The aim is to find which of 14 crystals of three elements has a density of 5.4 g/cm³, within 0.4 g/cm³. The density is calculated with PBEsol in VASP, one candidate at a time.

Each candidate's mean atomic mass is already available, as listed below.

\begin{tabular}{lr}
\hline
candidate & mean atomic mass (u) \\
\hline
TaW2N3 (Immm) & 98 \\
Ti2VN3 (I4/mmm) & 31 \\
Ba3WSe6 (Fm-3m) & 107 \\
LiBrF6 (R-3) & 25 \\
Cu2AsBr (P3m1) & 70 \\
Ge2SnTe3 (Immm) & 108 \\
Ga2InN3 (P2\_1/m) & 49 \\
NbCrN2 (P-6m2) & 43 \\
Ni2RhMo (P3m1) & 79 \\
MgHgO2 (R3m) & 64 \\
AlFe2O4 (spinel) & 29 \\
AlHO2 (Pnma) & 15 \\
MgCd3O4 (P-43m) & 53 \\
Hf5Co4Ni (P4/mmm) & 119 \\
\hline
\end{tabular}

The choice is guided by earlier results for crystals of three elements: where the mean atomic mass is higher, the density is mostly higher as well.

The search begins with AlFe2O4, at 4.8 g/cm³.

To raise the result, Ti2VN3 is chosen for its higher mean atomic mass of 31 u. It gives 5.8 g/cm³.

This is within tolerance of the target, 5.4 g/cm³, so this crystal is the one sought. The search took two runs.